### A search for a wanted minimum direct gap among crystals of three elements

There are 13 crystals of three elements to choose from. The aim is a minimum direct gap of 0.79 eV, within 0.10 eV. Candidates are calculated one after the other with AM05 in Quantum ESPRESSO 7.5. Before these calculations, the structures were relaxed with another method. That method was LDA.

Before the search, the mean atomic mass is known for all candidates. Here are the values.

| candidate | mean atomic mass (u) |
|---|---|
| B6Sb5P (P3m1) | 58.72 |
| B6Sb5As (P3m1) | 62.38 |
| MgZnO2 (R-3m) | 30.42 |
| Zn5HgSe6 (P3m1) | 83.44 |
| MgMoN2 (P6_3/mmc) | 37.07 |
| Lu2MgO4 (I4/mmm) | 62.61 |
| NaIO4 (I4_1/a) | 35.65 |
| Rb2PdTe2 (Immm) | 106.51 |
| Si2SnO6 (C2) | 30.10 |
| Si2GeO6 (C222) | 24.98 |
| AgInTe2 (I-42d) | 119.47 |
| Zn5HgTe6 (P3m1) | 107.76 |
| Na3PS4 (P-42_1c) | 28.52 |

We use a rule from earlier results for crystals of three elements. In these crystals, the minimum direct gap mostly falls as the mean atomic mass rises. So a higher mean atomic mass points to a smaller minimum direct gap.

1. Lu2MgO4 is the first candidate. It gives a minimum direct gap of 3.68 eV.
2. Since the result is too high, the next candidate has a higher mean atomic mass. It is AgInTe2, whose mean atomic mass is 119.47 u. The calculation gives 0.19 eV.
3. A linear estimate from the last two results points to a mean atomic mass of about 109.69 u. The closest remaining candidate is Zn5HgTe6, with 107.76 u. Its result is 0.70 eV.

This is within the tolerance of the target. This crystal is the one we were looking for.